Among 10 crystals that contain indium, we look for one with a formation energy of -1.419 eV/atom, to within 0.080 eV/atom. Candidates are calculated one after another with SevenNet-l3i5+D3(BJ) in SevenNet.

The mean atomic mass of each candidate is already known and is listed below.

| candidate | structure | mean atomic mass (u) |
|---|---|---|
| AlInO3 | R3c | 38 |
| Al3In5As4P4 | Cm | 67 |
| ScGaInN3 | Pm | 45 |
| ScInO3 | R-3 | 42 |
| YSc2In2N5 | C2/m | 48 |
| Al4Ga3InN8 | P1 | 34 |
| Ga3InN4 | P-43m | 48 |
| AlInSe3 | Cm | 76 |
| Zn3GaInO6 | R3m | 43 |
| ScGa2InO6 | P-3m1 | 40 |

For crystals that contain indium, earlier results link mean atomic mass and formation energy: where the mean atomic mass is higher, the formation energy is mostly higher. This trend guides the choice.

The calculation for YSc2In2N5, the first candidate, gives -1.149 eV/atom. The value exceeds the target. A crystal with a lower mean atomic mass is next, Zn3GaInO6 with 43 u, and it gives -1.454 eV/atom. That meets the tolerance. The search ends here after two runs.